**Step by step: choosing the pressure for a wanted lattice parameter c in Hf3BC2 (I4/mmm)**

In this example, the question is at which pressure the lattice parameter c of Hf3BC2 (I4/mmm) reaches 13.711 Å, within 0.010 Å. To answer it, we run calculations with PET-OMAD-S in UPET. Keep in mind that runs can only be done at the following settings: 0, 4, 8, 12 and 16 GPa.

Our first try is at 12 GPa, and it gives 13.754 Å. So far the value is too high. Since pressure usually shortens the lattice parameters, the next setting should lie on the side this points to, so we try 16 GPa. It gives 13.683 Å. No setting gives a result within the tolerance. The two neighbours 12 GPa and 16 GPa have results on either side of the target of 13.711 Å, and 16 GPa is the closer of them with 13.683 Å. A straight line between the two results would meet the target at about 14.4 GPa.